The task is to pick out, from 14 silver-doped crystals, one that has a change in volume per atom of −1.2 % within 0.1 %. We calculate the change in volume per atom for a single candidate at a time with EAM, run in LAMMPS 22 Jul 2025. For each candidate we also know the distance to the site's neighbours from previous calculations. These values are collected in the following table.

```
candidate	crystal structure	defect	mean distance to neighbours (Å)
Ta2W2Mo	R3m	Ag-doped, cell of 35 atoms	2.81
FePt3	P4/mmm	Ag-doped, cell of 32 atoms	2.72
MgPd2Pt5	I4/mmm	Ag-doped, cell of 32 atoms	2.77
Ti2PdPt9	P4/mmm	Ag-doped, cell of 24 atoms	2.81
CuPt	R-3m	Ag-doped, cell of 32 atoms	2.66
Mg7Ti	P-6m2	Ag-doped, cell of 24 atoms	3.09
Au3Pt5	I4/mmm	Ag-doped, cell of 32 atoms	2.81
PtMo3	Pm-3n	Ag-doped, cell of 32 atoms	2.83
TaPd3	I4/mmm	Ag-doped, cell of 36 atoms	2.84
FePd3	Cu3Au type	Ag-doped, cell of 32 atoms	2.73
TiPt3	Cu3Au type	Ag-doped, cell of 32 atoms	2.82
AuPt3	Cmmm	Ag-doped, cell of 32 atoms	2.80
FeCoNiPt	Pmmm	Ag-doped, cell of 32 atoms	2.64
TiAu4	I4/m	Ag-doped, cell of 30 atoms	2.92
```

Earlier results for silver-doped crystals show that those with a larger distance to the site's neighbours mostly have a smaller change in volume per atom, and we can use this to guide our choice.

1. A first calculation for Ag-doped AuPt3 gives −0.4 %.
2. The result is too high. Following our rule, we turn to Ag-doped TiAu4, which has a larger distance to the site's neighbours of 2.92 Å, and obtain −0.1 %.
3. For Ag-doped TiAu4 the rule of thumb fails, since the value moved away from the target. We keep in mind that the distance to the site's neighbours is not all that counts and continue. Since the result is too high, the next candidate should have a larger distance to the site's neighbours. Ag-doped Mg7Ti, at 3.09 Å, gives −1.2 %.

With this result we have found the crystal we were after, and no further calculations are needed. In total, the search for −1.2 % took three runs.